This section asks which pressure gives Ta5NbRu6 (C2/m) a volume per atom of 15.480 Å³, within 0.020 Å³. Each run is a PET-OMAD-S calculation in UPET 0.3.1. The choice is restricted to the settings 0, 2, 4 and 6 GPa, since runs are possible at these values only.

At 6 GPa, the starting point, the result is 15.136 Å³. So far the value is too low. Since pressure lowers the volume per atom, the next run moves to the side that this points to, with 4 GPa, and gives 15.249 Å³. A linear estimate from the last two results puts the target near -0.1 GPa. We therefore run at 0 GPa, the closest available setting, and obtain 15.489 Å³. With the result inside the tolerance around the target of 15.480 Å³, the search is complete.